Calculations with PET-OMat-S+D3(BJ) in UPET are used to find the biaxial strain in the (001) plane at which the in-plane stress of AgAuF4 (I4/mcm) comes to −1.08 GPa, within 0.10 GPa. The choice of setting is confined to -2, -1, +1 and +2 %, as runs cannot be performed anywhere else.

A first run was made at +2 %, giving 0.94 GPa.
Because more stretching needs more tensile stress, a value that is too high indicates on which side the next setting should lie. The run is therefore made with −1 %. It gives −0.55 GPa.
Drawing a straight line through the last two results gives about −2.1 % for the target. At −2 %, the nearest setting available, −1.12 GPa was found.
This agrees with the target of −1.08 GPa within the tolerance. The search is therefore completed, after three runs.

All runs described above are listed below in the order in which they were carried out.

\begin{tabular}{lr}
\hline
strain (\%) & in-plane stress (GPa) \\
\hline
2 & 0.94 \\
-1 & -0.55 \\
-2 & -1.12 \\
\hline
\end{tabular}